### Progress report: searching sheets that contain molybdenum for a chosen in-plane Young's modulus

Which of the 13 sheets that contain molybdenum reaches an in-plane Young's modulus of 53 N/m, within 3 N/m? We answer this by calculating candidates one at a time with PBE in GPAW. Earlier calculations already give the mean nearest-neighbour distance for every candidate. These values are collected here.

| candidate | mean nearest-neighbour distance (Å) |
|---|---|
| WMoTe4 | 2.75 |
| WMoS4 | 2.41 |
| MoTeSe | 2.62 |
| MoS2 | 2.41 |
| WMoSe4 | 2.54 |
| Mo2SeS3 | 2.45 |
| W2MoTe3S3 | 2.53 |
| Mo2TeSe3 | 2.57 |
| MoSe2 | 2.54 |
| TaMoTe4 | 2.75 |
| WMoSeS3 | 2.43 |
| NbMoTe4 | 2.78 |
| MoTe2 | 2.73 |

Earlier results for sheets that contain molybdenum show that those with a larger mean nearest-neighbour distance mostly have a lower in-plane Young's modulus. We use this to guide the choice of candidates.

The first candidate is Mo2TeSe3, and its in-plane Young's modulus comes out as 97 N/m. Since the value is too high, we picked NbMoTe4, which has a larger mean nearest-neighbour distance of 2.78 Å. The result is 55 N/m. The result lies close enough to 53 N/m, which makes this crystal the one we wanted. The search ended after two runs.